Runs with PBEsol in Quantum ESPRESSO 7.5 are used to find the biaxial strain in the (0001) plane at which MgCdSn2O6 (R3) reaches a band gap of 1.810 eV. A deviation of up to 0.020 eV is accepted. Calculations can be done for -2, -1, 0, +1 and +2 % and for no other setting.

First run: at 0 %, the value is 1.706 eV. The value is below the target. The direction is not yet known, so a second run follows at +2 %. It gives 1.471 eV.

A straight line through the two latest points suggests −0.9 %. Running at −1 %, as close as the settings allow, gives 1.802 eV. The target of 1.810 eV is reached at −1 %, where the value is 1.802 eV.